Runs with LDA in GPAW are made on 11 crystals that contain magnesium, one candidate at a time, to find one with an effective hole mass of 1.109 mₑ to within 0.040 mₑ. The table below gives the minimum direct gap of every candidate, taken from earlier calculations.

| candidate | structure | minimum direct gap (eV) |
|---|---|---|
| Mg2SiSnN4 | I-4 | 2.635 |
| Mg2PI | R-3m | 1.351 |
| Mg8SeS7 | P3m1 | 2.701 |
| Li6MgCl8 | Fm-3m | 6.053 |
| CaMgO2 | R-3m | 4.634 |
| Na2MgZnAs2 | P-4m2 | 0.564 |
| Mg6Te2SeS3 | P3m1 | 1.336 |
| MgH2O2 | P-3m1 | 4.665 |
| Mg4ZnHgO6 | P-3m1 | 1.287 |
| MgCd2Te2S | I-4m2 | 1.071 |
| MgZnCdTe3 | P3m1 | 0.982 |

As a guide: in earlier results for crystals that contain magnesium, a larger minimum direct gap usually came with a larger effective hole mass. Starting with CaMgO2: 0.890 mₑ. That is too low, so a crystal with a larger minimum direct gap is next: Li6MgCl8, whose minimum direct gap is 6.053 eV. It gives 1.092 mₑ. Li6MgCl8 meets the target with 1.092 mₑ, after two runs in all.